Screening of crystals that contain titanium by formation energy

Among 16 crystals that contain titanium, a crystal with a formation energy of -0.4261 eV/atom, within 0.0700 eV/atom, is sought. Calculations with PET-OMAD-S in UPET 0.3.1 are carried out for one candidate after another.

Values of the mean nearest-neighbour distance from earlier calculations are given below for all candidates.

| candidate | structure | mean nearest-neighbour distance (Å) |
|---|---|---|
| TiW3 | Cmmm | 2.72 |
| Ti3W | R-3m | 2.74 |
| TiNbMo2 | Imm2 | 2.68 |
| TiSb2 | I4/mcm | 2.88 |
| TiNb2C3 | Immm | 2.19 |
| Ti3SnC2 | P6_3/mmc | 2.24 |
| HfTi3Si4 | P2_1/m | 2.49 |
| Ti3Mo3Ge5 | Cm | 2.45 |
| TiAgIr2 | P4/mmm | 2.72 |
| TiTa | CsCl type | 2.80 |
| TiTaSi4 | F222 | 2.53 |
| Ti3VSi4 | Pmmm | 2.56 |
| Hf3Ti3N8 | Imm2 | 2.01 |
| TiSiS4 | Cmmm | 2.29 |
| Zr3Ti4N7 | C2/m | 2.14 |
| KTi2PC | P4mm | 2.31 |

Earlier results for crystals that contain titanium show that those with a larger mean nearest-neighbour distance mostly have a higher formation energy. This was used to guide the choice of candidates.

For the first candidate, TiNb2C3, a value of -0.7644 eV/atom is found.

A crystal with a larger mean nearest-neighbour distance is required, as the last value is too low. KTi2PC, whose mean nearest-neighbour distance is 2.31 Å, yields -0.4386 eV/atom.

The target of -0.4261 eV/atom is matched within the tolerance by this crystal, and the search was closed after two runs.